Which of 11 crystals that contain nickel has a maximum lasting d-shell moment of 2.289 μB, within 0.090 μB? The candidates are calculated one by one with PBEsol+DMFT in w2dynamics 1.1.5 on the bands of Quantum ESPRESSO 7.5. Prior to these calculations, all structures were relaxed with PBEsol. The DMFT results are for the paramagnetic state at 600 K. The following table lists the maximum instantaneous d-shell moment of the candidates, taken from earlier calculations.

| candidate | structure | max. instantaneous moment of a d shell (μB) |
|---|---|---|
| CaCoNiGe2 | I-4m2 | 1.42 |
| Ca2NiPtO6 | P-3m1 | 1.18 |
| GaNi | CsCl type | 0.95 |
| Ni3Ag4Mo | R3m | 1.81 |
| NiWO4 | P2/c | 1.87 |
| MnNiGe | P6_3/mmc | 3.13 |
| CrNiGe | P6_3/mmc | 2.93 |
| Co5Ni4 | I4/mmm | 1.65 |
| Ni2Si | antifluorite | 0.98 |
| Co3Ni2Pt | I4_1/amd | 1.72 |
| NdAl2Ni | Cmcm | 0.98 |

The choice is guided by earlier results for crystals that contain nickel, in which those with a larger maximum instantaneous d-shell moment mostly also have a larger maximum lasting d-shell moment.

Starting with Ca2NiPtO6, the calculation gives a maximum lasting d-shell moment of 0.056 μB.

The result lies below the target. Moving to a larger maximum instantaneous d-shell moment, the next candidate is CrNiGe, at 2.93 μB, and it gives 2.342 μB.

This identifies the crystal sought, after two runs.